### Adjustment of shear strain between [11-20] and [1-100] to a target band gap in Li8ZrO6 (R-3)

We determine the shear strain between [11-20] and [1-100] for which the band gap of Li8ZrO6 (R-3) comes to 5.05 eV, within 0.01 eV, by a sequence of calculations with optB88-vdW in VASP 6.6.1. Before these calculations, the structures were relaxed with PBEsol. At settings other than 0, +1.8, +3.6 and +5.4 %, no runs could be done.

The first run, at 0 %, gives 5.07 eV.

The first run was made at one end of the available range of settings, and its value was too high. Only settings on one side therefore remain, and the next run, at +1.8 %, gives 5.05 eV.

With this value the tolerance is met, and the search is complete.